On the biaxial strain in the (100) plane required for a prescribed density of Mg2Cd3HgTe6 (Cm)

At which biaxial strain in the (100) plane does the density of Mg2Cd3HgTe6 (Cm) attain 5.149 g/cm³, within a tolerance of 0.006 g/cm³? This question is addressed by MACE-MPA-0 calculations in MACE 0.3.16. In the present work, only the settings 0, +1, +2 and +3 % were accessible to calculation.

A first calculation is made at 0 %, giving 5.168 g/cm³.

The value obtained so far is too high. Since stretching a crystal usually lowers its density, the next run used +1 %, which gave 5.136 g/cm³.

Results for the neighbouring settings 0 % and +1 % lie on either side of the target of 5.149 g/cm³, and neither is within the tolerance. The best available setting is thus +1 %, which gives 5.136 g/cm³. Interpolating linearly between the two results yields an estimate of about +0.6 %.